# Adjusting the lattice parameter c of Sr5Al9 (R-3m) by share of Sr replaced by Ba

The share of Sr replaced by Ba is varied until the lattice parameter c of Sr5Al9 (R-3m) equals 35.7592 Å to within 0.0600 Å. Each run is a calculation with PBE in GPAW 26.7.0. The set of admissible settings is restricted to 0, 20, 60, 80 and 100 %.

A first calculation is carried out at 20 %. It gives 35.9491 Å. This is too high. Since a single run does not show in which direction to move, a second run is made at 60 %, giving 36.6136 Å.

A linear estimate based on the last two results places the target near 9 %. The run is made at the closest available setting, 0 %, and yields 35.7411 Å. As this lies within the tolerance, the search terminates here.